At what pressure does the lattice parameter a of NiSi2 (fluorite) reach 5.27 Å, within 0.01 Å? We answer this with r2SCAN calculations in VASP. The calculations can be done at 0, 4, 8, 12 and 16 GPa. No other settings are available.

Our first setting is 0 GPa. It gives 5.38 Å. With the value too high, we look to what we know: pressure usually shortens the lattice parameters. This points to 8 GPa, which gives 5.31 Å.

A straight line through the last two points meets the target at roughly 12.6 GPa. So we try 12 GPa next. The result is 5.27 Å. This is close enough to the target of 5.27 Å, and we stop after three runs.